**Which of the crystals of space group P2_1 has the wanted transverse speed of sound**

This search covers 10 crystals of space group P2_1. The target is a transverse speed of sound of 2.34 km/s, within 0.10 km/s, and each candidate gets its own SevenNet-0 run in SevenNet 0.13.0. Earlier calculations give the mean nearest-neighbour distance of each candidate. They are listed below.

| candidate | mean nearest-neighbour distance (Å) |
|---|---|
| YNbO4 | 2.036 |
| NiRuGe2 | 2.408 |
| YTaO4 | 2.050 |
| Mg2SiSnN4 | 1.919 |
| FeNiSiGe | 2.353 |
| Re2SiGe | 2.418 |
| TiSiO4 | 1.706 |
| SiGeO4 | 1.671 |
| SiGeN2O | 1.706 |
| WMoO6 | 1.831 |

Among crystals of space group P2_1, mean nearest-neighbour distance and transverse speed of sound mostly move in opposite directions: a larger mean nearest-neighbour distance tends to mean a lower transverse speed of sound. This guides our choice. We start with SiGeO4, which gives 3.12 km/s. Too high. Next is Mg2SiSnN4, whose mean nearest-neighbour distance is larger, at 1.919 Å. The result is 4.14 km/s. Mg2SiSnN4 does not follow the rule of thumb and lands further off. The mean nearest-neighbour distance is not the whole story. We go on. Since the result is too high, the next candidate has a larger mean nearest-neighbour distance: Re2SiGe, at 2.418 Å, giving 1.51 km/s. Since the result is too low, the next candidate has a smaller mean nearest-neighbour distance: YTaO4, at 2.050 Å, giving 3.12 km/s. Since the result is too high, the next candidate has a larger mean nearest-neighbour distance: FeNiSiGe, at 2.353 Å, giving 2.35 km/s. This is the crystal we wanted. We stop here.